Suppose we want the mean nearest-neighbour distance of Ti2NiSe2S2 (Cm) to be 2.428 Å, within 0.001 Å. At which strain along [100] under uniaxial stress does this happen? We find out through calculations with PET-OMat-S, run in UPET. Only -3, -2, -1 and 0 % are available as settings for the runs, and any answer must be chosen from among them.

The first run is made at −3 % and gives a value of 2.414 Å. With a value that is too low, we can use what physics tells us to pick the next setting. In this case stretching a crystal usually moves its atoms apart, which points toward −2 %, and that setting gives 2.420 Å. Using a straight line through the last two points, we estimate that the target lies at about −0.7 %. The run at −1 %, the nearest available setting, yields 2.424 Å. From a linear estimate based on the latest two runs, the target should be reached at about 0.0 %. We choose 0 % as the nearest setting and obtain 2.428 Å. With 2.428 Å at 0 %, we have reached the target of 2.428 Å. The search took four runs.